Band gap among crystals of space group R3m

The search looks among 12 crystals of space group R3m for one with a band gap of 2.06 eV ± 0.10 eV. Candidates are calculated one by one with HSE06 in VASP. Values of mean nearest-neighbour distance from earlier calculations are available for all candidates and are shown in the following table.

```json
[
  {"candidate": "Ga4CdSb4S", "mean nearest-neighbour distance (Å)": 2.58},
  {"candidate": "Sc2SeC", "mean nearest-neighbour distance (Å)": 2.24},
  {"candidate": "ZnGa4As4S", "mean nearest-neighbour distance (Å)": 2.41},
  {"candidate": "Sn4S7O", "mean nearest-neighbour distance (Å)": 2.42},
  {"candidate": "ZnIn4As4S", "mean nearest-neighbour distance (Å)": 2.55},
  {"candidate": "MgCd3Se2S2", "mean nearest-neighbour distance (Å)": 2.57},
  {"candidate": "ZnAlSbSe", "mean nearest-neighbour distance (Å)": 2.52},
  {"candidate": "InBN2", "mean nearest-neighbour distance (Å)": 1.70},
  {"candidate": "ZnS", "mean nearest-neighbour distance (Å)": 2.35},
  {"candidate": "ZnAl4As4S", "mean nearest-neighbour distance (Å)": 2.41},
  {"candidate": "MgS", "mean nearest-neighbour distance (Å)": 2.45},
  {"candidate": "GeTe", "mean nearest-neighbour distance (Å)": 2.82}
]
```

Within crystals of space group R3m, earlier results link a larger mean nearest-neighbour distance to a smaller band gap in most cases. Candidates are chosen with this in mind.

Candidate 1, GeTe, yields 0.75 eV.

The result falls short of the target. Moving to a smaller mean nearest-neighbour distance, we take ZnIn4As4S (2.55 Å), which gives 0.58 eV.

Against expectation, ZnIn4As4S moves the result away from the target. The mean nearest-neighbour distance is therefore not the only factor, and further candidates follow. Since the value is below the target, the next candidate has a smaller mean nearest-neighbour distance: Sc2SeC at 2.24 Å, giving 1.51 eV.

Since the value is below the target, the next candidate has a smaller mean nearest-neighbour distance: InBN2 at 1.70 Å, giving 2.05 eV.

The search therefore ends: this is the crystal sought.